For NiB (Cmcm), the biaxial strain in the (001) plane is sought at which the density comes to 7.278 g/cm³, with a tolerance of 0.010 g/cm³. Each run is a PBEsol calculation in VASP. Calculations are available only at 0, +1, +2 and +3 %.

A first calculation at 0 % yields 7.355 g/cm³. So far the value is too high. It is known that stretching a crystal usually lowers its density. The next run accordingly used +2 % and obtained 7.204 g/cm³.

A straight line through the previous two results crosses the target at about +1.0 %. Taking the nearest available setting, +1 %, yields 7.279 g/cm³. With this result inside the tolerance, the search is complete.